**AlAuTe2 (P3m1): Fermi velocity against biaxial strain in the (0001) plane**

Which biaxial strain in the (0001) plane brings the Fermi velocity of AlAuTe2 (P3m1) to 3.398 ×10⁵ m/s? We accept results within 0.010 ×10⁵ m/s. Each run is done with VASP at the r2SCAN+D3(BJ) level. The crystal structures were relaxed beforehand with PBEsol. Runs can be done at -3.6, -2.4, -1.2 and 0 % and nowhere else. Any answer has to come from one of these settings.

Starting point: 0 %. This gives 3.131 ×10⁵ m/s. Run one sat at the edge of the available settings. The value it gave was too low. So the search can only move one way from here. Next up is −2.4 %, which gives 3.311 ×10⁵ m/s. From a linear estimate, the target lies at about −3.6 %. We pick −3.6 %, the nearest available setting, and get 3.397 ×10⁵ m/s. This matches 3.398 ×10⁵ m/s within the tolerance. No further runs are needed.